Matching a prescribed shear modulus within crystals of space group P4/mmm that contain nitrogen

Calculations with PET-MAD-S 1.6 in UPET, carried out for one candidate at a time, are used to find which of 14 crystals of space group P4/mmm that contain nitrogen has a shear modulus of 139 GPa within 5 GPa.

The table below lists the formation energy of each candidate, taken from earlier calculations.

| candidate | formation energy (eV/atom) |
|---|---|
| Sc5InN6 | -1.84 |
| YGaN2 | -0.86 |
| YAlN2 | -1.24 |
| GaBiN2 | 0.67 |
| YScN2 | -2.02 |
| ZrHfN2 | -1.94 |
| RbWN2F | -0.94 |
| Ga5InN6 | -0.11 |
| HfNbN2 | -1.52 |
| ScAlN2 | -1.67 |
| Li5GaTeN2 | -0.58 |
| CsMg4AsN2 | -0.58 |
| Zr2CN | -1.57 |
| KWN2F | -1.02 |

In earlier work on crystals of space group P4/mmm that contain nitrogen, crystals with a higher formation energy were mostly found to have a lower shear modulus. The search uses this tendency to select candidates.

ZrHfN2 is taken first and gives 129 GPa.

Since the result is too low, YScN2 is chosen next for its lower formation energy (-2.02 eV/atom). Its calculation yields 136 GPa.

With its result inside the tolerance, this crystal is the one sought, and no further candidates are examined.